Goal: find the share of In replaced by Ga at which InAs (wurtzite) has a volume per atom of 27.028 Å³ within 0.300 Å³, using PBEsol calculations in the unnamed plane-wave code. Sampling is restricted to 0, 25, 50, 75 and 100 %, with nothing in between.

The search begins at 50 %, with a result of 25.417 Å³. Since the value is too low and a single run cannot tell the direction, 0 % is tried next, giving 28.208 Å³. By a linear estimate, the target lies at about 21 %. Running at the nearest setting, 25 %, yields 26.824 Å³. The target of 27.028 Å³ is met within the tolerance, and the search is complete after three runs.